Using Quantum ESPRESSO with vdW-DF-cx, we searched for the biaxial strain in the (001) plane that brought the density of CuBSe2 (I-42d) to 5.782 g/cm³, within a tolerance of 0.010 g/cm³. Only the settings -4.5, -3, -1.5 and 0 % were available for the calculations.

The starting point was -3 %, with a result of 5.949 g/cm³. The next step followed from the fact that stretching a crystal usually lowers its density. Given that the value so far was too high, -1.5 % was evaluated and produced 5.862 g/cm³. A linear estimate from the last two runs placed the target near -0.1 %. The run at 0 %, the closest available setting, yielded 5.785 g/cm³. With this value within the tolerance, the search ended.

The runs described above were made in the order shown below.

```
strain (%),density (g/cm³)
-3,5.949
-1.5,5.862
0,5.785
```